## Density of Hf2InC (P6_3/mmc) as a function of strain along [1-100] under uniaxial stress

Target: a density of 11.347 g/cm³ ± 0.010 g/cm³ for Hf2InC (P6_3/mmc). Parameter varied: strain along [1-100] under uniaxial stress. Method: PBE, the unnamed code. Only the settings -1.2, 0, +1.2 and +2.4 % are available for the calculations.

The first run is made at 0 % and gives 11.261 g/cm³. At this stage the result is too low, and stretching a crystal usually lowers its density. Setting -1.2 % is therefore run next. It gives 11.343 g/cm³. This is within the tolerance, and the search ends.